### Tuning the density of Si2Ge3Sn (I-4m2) by biaxial strain in the (001) plane

At which biaxial strain in the (001) plane does the density of Si2Ge3Sn (I-4m2) reach 4.40 g/cm³, within 0.02 g/cm³? We answered this with calculations using PBE in VASP 6.6.1. The available runs are restricted to -3, -1.5, 0, +1.5 and +3 %, and intermediate settings were not computed.

The first run, at 0 %, gives 4.47 g/cm³.
Given that stretching a crystal usually lowers its density, a value that is too high points toward +3 %, and the run there gave 4.31 g/cm³.
A straight line through the last two runs reaches the target at about +1.3 %. The nearest available setting is +1.5 %, which gives 4.39 g/cm³.
With this the target of 4.40 g/cm³ is met within the tolerance, and the search is complete.

The table below lists all runs described above, in the order in which they were made.

```json
[
  {"strain (%)": 0, "density (g/cm³)": 4.47},
  {"strain (%)": 3, "density (g/cm³)": 4.31},
  {"strain (%)": 1.5, "density (g/cm³)": 4.39}
]
```